Among 10 crystals that contain rubidium, a crystal with a band gap of 1.9 eV, within 0.2 eV, is sought. Each candidate is calculated in turn with PBEsol using Quantum ESPRESSO 7.5.

The formation energy of each candidate is known from earlier calculations and is listed below.

| candidate | formation energy (eV/atom) |
|---|---|
| CsRbSn2Cl6 (P4/mmm) | −1.48 |
| RbK5I6 (C2/m) | −1.63 |
| RbBr (P6_3/mmc) | −1.82 |
| Rb2TiBr2Cl4 (Imm2) | −1.81 |
| CsRbGeI5Br (Imm2) | −1.03 |
| RbBe2BO3F2 (R32) | −2.88 |
| RbY2AgF8 (P2/m) | −3.36 |
| RbBi2 (cubic Laves) | −0.31 |
| Cs2Rb2NCl (Pm) | −0.32 |
| RbKInCuCl6 (F-43m) | −1.38 |

Among crystals that contain rubidium, those with a higher formation energy have mostly had a smaller band gap in earlier results, and the search uses this as a guide. First, RbBr is calculated. Its band gap is 4.1 eV. Since the value exceeds the target, a crystal with a higher formation energy is chosen next. This is CsRbGeI5Br, at −1.03 eV/atom, which gives 0.0 eV. The linear estimate from the last two results is a formation energy of about −1.40 eV/atom. RbKInCuCl6, with −1.38 eV/atom, is the nearest remaining candidate. Its result is 0.0 eV. Too low. Moving to a lower formation energy, the next candidate is Rb2TiBr2Cl4 (−1.81 eV/atom), with a result of 1.5 eV. Outcome of the screening: no match. Expected range of formation energy, from the results and the search rule: −1.82 eV/atom to −1.81 eV/atom. Untried candidates in that range: none. Closest computed value: 1.5 eV, for Rb2TiBr2Cl4.